# Which of the crystals that contain iron has the wanted volume per atom

Search over 11 crystals that contain iron for a volume per atom of 12.14 Å³, within 0.20 Å³. Method: PET-OMat-S. Program: UPET. One candidate per run. For every candidate, the mean atomic mass is already known. It is listed below.

| candidate | structure | mean atomic mass (u) |
|---|---|---|
| FeCo2Pd | I4/mmm | 70 |
| FeNiO2 | P4/mmm | 37 |
| GdFe2Ge2 | I4/mmm | 83 |
| Mn2FeNi | P4/mmm | 56 |
| Fe3CoNi5Pt3 | Pmm2 | 92 |
| Ti4FeCuIr2 | R-3m | 87 |
| Nb2FeCo3 | P6_3/mmc | 70 |
| Fe3Co | R-3m | 57 |
| Fe15Co | Pm-3m | 56 |
| FeCoNiPd | P31m | 70 |
| FeCoNi3Pt3 | Pmm2 | 110 |

For crystals that contain iron, mean atomic mass and volume per atom mostly rise together: a higher mean atomic mass, a larger volume per atom. This guides which candidate comes next. Run 1 is Mn2FeNi. Its volume per atom comes out as 10.85 Å³. The result is below the target. FeCo2Pd has a higher mean atomic mass (70 u) and is tried next. It gives 12.32 Å³. With 12.32 Å³, FeCo2Pd is close enough to 12.14 Å³. The search ends after two runs.